Searching crystals that contain gallium for a chosen bulk modulus

We are looking for a crystal with a bulk modulus of 141.0 GPa, within 5.0 GPa, among 15 crystals that contain gallium. The bulk modulus of each candidate is calculated with PBE in the unnamed code, one by one.

From previous calculations, the candidates have these values of formation energy:

| candidate | structure | formation energy (eV/atom) |
|---|---|---|
| Ca2Al7GaO14 | P1 | −2.912 |
| ZnGaTlO4 | R3m | −1.270 |
| LaGaBi2O6 | R3 | −1.812 |
| ScGaAu2S4 | P-3m1 | −0.810 |
| GaAs | zinc blende | −0.352 |
| ScAl2GaIn2N6 | Cm | −0.697 |
| Mn2AlGa | Pmmm | −0.209 |
| Sc5Ga3O12 | R3 | −2.837 |
| Al3GaIn2As6 | P3m1 | −0.348 |
| Sc8Al2GaInN12 | P-1 | −1.368 |
| Al2Ga3InN6 | Cm | −0.616 |
| Ga2TeS2 | P1 | −0.527 |
| Ga2SbAs | P-4m2 | −0.226 |
| GaInSb2 | C2/m | 0.024 |
| Lu2AlGaO6 | R3 | −2.897 |

The choice is guided by a pattern seen earlier in crystals that contain gallium. Those whose formation energy is higher mostly have a lower bulk modulus.

The first candidate is GaAs, with a bulk modulus of 60.5 GPa. The result is below the target, so we turn to a crystal with a lower formation energy, namely LaGaBi2O6 (−1.812 eV/atom), which gives 91.5 GPa. Since the value falls short, we look for a lower formation energy and choose Lu2AlGaO6, with −2.897 eV/atom. Its result is 143.8 GPa. This crystal fits the target of 141.0 GPa, and the search ends here.